Sought: one of 15 crystals that contain zirconium with an effective electron mass of 0.975 mₑ, within 0.090 mₑ. Candidates are calculated one at a time with PBE in VASP 6.6.1. For each candidate, the band gap from earlier calculations is:

\begin{tabular}{lr}
\hline
candidate & band gap (eV) \\
\hline
SrZrO3 (Imma) & 3.557 \\
Zr3N2O3 (Cmc2\_1) & 2.795 \\
BaSrZr2O6 (Cmmm) & 3.152 \\
ZrHf3O8 (C222) & 4.243 \\
ZrHfS4 (Imma) & 0.548 \\
LiZrTiBiO6 (Cm) & 3.030 \\
ZrHf2SiO8 (P-4m2) & 1.713 \\
ZrSi5N8 (R-3m) & 1.592 \\
BaCaZrTiO6 (F-43m) & 2.384 \\
ZrTiO4 (P4/nbm) & 2.880 \\
Zr3HfS8 (Amm2) & 0.864 \\
Mg2ZrTiO6 (I4/m) & 2.518 \\
ZrGe2SnO6 (P4/mmm) & 1.530 \\
ZrAl2PbO6 (Imm2) & 2.423 \\
ZrGeO4 (P-42\_1m) & 2.338 \\
\hline
\end{tabular}

For crystals that contain zirconium, earlier results link a larger band gap to a larger effective electron mass in most cases. The choice follows this rule.

First candidate: Zr3N2O3. Its effective electron mass comes out as 1.304 mₑ. The value lies above the target, so ZrAl2PbO6 is chosen for its smaller band gap, 2.423 eV. It yields 1.125 mₑ. The last two results, joined by a straight line, suggest a band gap of about 2.111 eV. The nearest candidate still available is ZrGeO4 at 2.338 eV. It gives 0.549 mₑ. The result lies below the target, so BaCaZrTiO6 is tried next, as its band gap is larger (2.384 eV). It gives 0.626 mₑ. The search ended without a match. From the results and the search rule, the wanted crystal should have a band gap between 2.384 eV and 2.423 eV, but no untried candidate falls in that range. The closest result was that of ZrAl2PbO6, at 1.125 mₑ.